Target: a density of 12.90 g/cm³ within 0.30 g/cm³, among 14 crystals of three elements. Each candidate was calculated individually with CHGNet 0.3.0 using the chgnet package. For all candidates, the mean atomic mass is already known and is given in the following table.

```
candidate     structure  mean atomic mass (u)
Zr2CN            P4/mmm                    52
HfGeO4           Pmn2_1                    53
Cu2GeS3              Cc                    49
W2SnO8             Cmmm                    56
ZnFe3C            Pm-3m                    49
SrZn2Sb2          P-3m1                    92
VNiPt              Imm2                   102
HfTiSi2          P2_1/c                    71
HfTiO4           P4/mmm                    48
FeCoPt             P3m1                   103
ErAuSn     half-Heusler                   161
Mg3ZnO4          P4/mmm                    25
Zn3Ni3Au2         P-4m2                    96
Cr2CuSe4         spinel                    69
```

Within crystals of three elements, earlier results link a higher mean atomic mass to a higher density in most cases. The candidates were chosen on this basis.

The first candidate is Zr2CN, with a density of 6.79 g/cm³. Since the value falls short of the target, FeCoPt was taken next because of its higher mean atomic mass of 103 u. The result is 13.32 g/cm³. Connecting the last two results by a straight line gives a mean atomic mass of about 100 u for the target. The next candidate, VNiPt (102 u), gives 12.81 g/cm³. The result matches the target of 12.90 g/cm³ within the tolerance, so this is the crystal sought.